Out of 11 crystals of space group P4/mmm that contain sulfur, we look for one with a maximum zone-centre phonon frequency without LO shift of 200 cm⁻¹, within 8 cm⁻¹, and compute the maximum zone-centre phonon frequency without LO shift one candidate at a time with LDA in CP2K. Earlier calculations already give the mean nearest-neighbour distance of each candidate, so we list them here.

| candidate | mean nearest-neighbour distance (Å) |
|---|---|
| LaSc2S4I | 2.56 |
| Al2TeS | 2.73 |
| GeSnS2 | 2.75 |
| Pb2TeS | 3.05 |
| Sn2TeS | 3.00 |
| GaInS2 | 2.68 |
| Pb2SeS | 2.95 |
| Ga2TeS | 2.75 |
| Hg2TeS | 2.85 |
| Cd2TeS | 2.85 |
| Zn2TeS | 2.67 |

Here the mean nearest-neighbour distance helps us. For crystals of space group P4/mmm that contain sulfur, earlier results show that a larger mean nearest-neighbour distance mostly means a lower maximum zone-centre phonon frequency without LO shift, so we pick candidates accordingly.

We try Cd2TeS first and find 175 cm⁻¹. Since we're below the target, we try Ga2TeS, with its smaller mean nearest-neighbour distance of 2.75 Å. It gives 201 cm⁻¹. So this is the crystal we are looking for, and we stop after two runs.